I search for the biaxial strain in the (100) plane at which the volume per atom of TiMoN2 (C2/m) comes to 9.825 Å³, accepting a deviation of 0.010 Å³. Each run is a PET-MAD-S 1.6 calculation in UPET. The settings available to me are -0.8, 0, +0.8 and +1.6 %, and nothing in between.

At 0 % I obtain 9.918 Å³.

So far the value is too high. From physics, stretching a crystal usually gives it more volume. I therefore continue with -0.8 %, and the result is 9.826 Å³. With this I have met the target of 9.825 Å³ after two runs.